The question here is which of 11 point defects in crystals that contain aluminium has a maximum gap near the Fermi level of 0.9 eV, to within 0.1 eV. We calculate the maximum gap near the Fermi level for one candidate at a time with PBE in VASP 6.6.1.

From previous calculations, the distance to the site's neighbours of each candidate is as follows.

```
candidate,crystal structure,defect,mean distance to neighbours (Å)
YAl3N4,C2/m,"Ga-doped, cell of 32 atoms",2.19
AlGa2In3N6,Cm,"S-doped, cell of 36 atoms",2.37
AlSb,Cmc2_1,"Si-doped, +1.2% biaxial strain in the (11-20) plane, cell of 32 atoms",2.71
AlGaSbAs,P3m1,25% Si,2.44
AlGa2P3,C222,"Cd-doped, cell of 24 atoms",2.53
Al2O3,Pnnm,8.33% P,2.27
ScAl2InN4,I-4,"Ge-doped, cell of 32 atoms",2.02
Al2In3P5,R3m,"Sb-doped, cell of 30 atoms",2.71
Ga3AlN4,Pmc2_1,"Ge-doped, cell of 32 atoms",1.94
Al4GaInN6,P3m1,"Ge-doped, cell of 36 atoms",1.93
AlBAs2,R3m,"Ge-doped, cell of 28 atoms",2.57
```

Previous results for point defects in crystals that contain aluminium point to a trend: a larger distance to the site's neighbours mostly comes with a smaller maximum gap near the Fermi level. The search follows this trend.

For Sb-doped Al2In3P5, the first candidate, the calculated maximum gap near the Fermi level is 0.7 eV. This is below the target, so we move to a crystal with a smaller distance to the site's neighbours, namely Ge-doped AlBAs2 (2.57 Å), which gives 0.2 eV. For Ge-doped AlBAs2, the result moves away from the target, which the rule of thumb did not lead us to expect. Other factors besides the distance to the site's neighbours must play a part, so the search goes on. Since the value is too low, a crystal with a smaller distance to the site's neighbours comes next. That is Al2O3 with 8.33% P, at 2.27 Å, and it yields 0.9 eV. That matches the target of 0.9 eV, and the search stops after three runs.